We seek, among 8 crystals that contain oxygen, one with a density of 4.70 g/cm³ (tolerance 0.05 g/cm³). Candidates are calculated one by one with PET-OMat-S in UPET.

The mean atomic mass, already known for each candidate, is listed below.

```
candidate  structure  mean atomic mass (u)
Ba2MnMoO6      Fm-3m                    52
MgVBiO5       P2_1/c                    46
ReW2S6O3        Cmmm                    66
NbInO4          Cmmm                    45
Hf2VAlO8         I-4                    47
BaCaSn2O6      Fm-3m                    51
Ag2PdP2O7       C2/c                    41
LiGaAs2O7         C2                    31
```

In earlier results for crystals that contain oxygen, the mean atomic mass and density mostly rise together, a higher mean atomic mass going with a higher density. This shapes the choice.

1. The calculation for MgVBiO5, taken first, gives 5.18 g/cm³.
2. Too high, so Ag2PdP2O7 is tried next, with its lower mean atomic mass of 41 u. Result: 4.73 g/cm³.

This crystal therefore meets the requirement, which ends the search.